We determine the share of Bi replaced by Sb at which the volume per atom of Bi (R-3m) reaches 32.34 Å³ to within 0.20 Å³, using PBEsol calculations performed with the unnamed code. In the present work, only the settings 0, 12.5, 50, 87.5 and 100 % were accessible to calculation.

The search starts at 0 % and returns 34.62 Å³. A result that is too high at the outermost setting leaves only one direction open. The subsequent run therefore used 12.5 %, for which the value was 34.13 Å³.

The straight line through the preceding two runs meets the target at roughly 58 %. At the nearest available setting, 50 %, the result is 32.37 Å³. This value lies within the tolerance, and the search therefore ends after three runs.